### Which biaxial strain in the (0001) plane gives Y2O3 (R-3c) the wanted volume per atom

I looked for the biaxial strain in the (0001) plane that gives Y2O3 (R-3c) a volume per atom of 14.297 Å³, allowing 0.020 Å³ either way. The calculations use PBEsol in SIESTA. The available runs cover -1.5, -0.75, 0, +0.75 and +1.5 % and nothing in between.

The first run, at +0.75 %, gives 14.391 Å³. At this point the value was too high, and it is known that stretching a crystal usually gives it more volume. Following that, I tried −0.75 %, which gave 14.189 Å³. Drawing a straight line through the last two results puts the target at about +0.05 %. At 0 %, the nearest setting I can use, the result is 14.289 Å³. This lies close enough to the target of 14.297 Å³, and I stopped after three runs.